For TiCoSb (half-Heusler), which pressure gives a lattice parameter a of 5.829 Å within 0.004 Å? Calculations with r2SCAN in VASP decide. Runs can be made only at 0, 2, 4 and 8 GPa.

First run, at 0 GPa: 5.854 Å. The value so far is too high. Since pressure usually shortens the lattice parameters, the next setting is 2 GPa, on the side this indicates. It gives 5.830 Å. This is within the tolerance, and the search ends.